Calculations with PBE0+D4 in the unnamed code were used to find the biaxial strain in the (001) plane at which Ga3AlAs4 (P-4m2) has a minimum direct gap of 2.28 eV, within 0.02 eV. Before these calculations, the structures were relaxed with PBEsol. Only -1, 0, +1 and +2 % are available as settings for these runs.

A value of 2.19 eV was obtained from the first run, at 0 %. Too low a value was obtained, and one run does not show which way to go. A second run at +1 % gave 2.02 eV. This moved away from the target, and the next run was made on the other side, at −1 %. It gave 2.28 eV. The tolerance is met by this value, so the search was concluded.